With vdW-DF-cx in SIESTA, 9 single layers are calculated one at a time until a work function within 0.03 eV of 5.36 eV is found. The mean nearest-neighbour distance of each candidate is known from earlier calculations and is listed below.

| candidate | mean nearest-neighbour distance (Å) |
|---|---|
| TaWS4 | 2.4326 |
| VPt2Se6 | 2.5390 |
| CoNiBr4 | 2.5410 |
| FeNiBr4 | 2.5575 |
| VWMoS6 | 2.3836 |
| VPt2S6 | 2.3947 |
| NiCuBr4 | 2.5344 |
| ZrWS4 | 2.4574 |
| VPt2Te6 | 2.7153 |

Earlier results for single layers show that those with a larger mean nearest-neighbour distance mostly have a smaller work function. This guides the choice of candidates.

1. The first candidate is TaWS4, and its work function comes out at 5.93 eV.
2. This is too high, so a crystal with a larger mean nearest-neighbour distance is taken next: FeNiBr4, with 2.5575 Å. It gives 5.34 eV.

This crystal is therefore the one sought, and no further candidates are examined.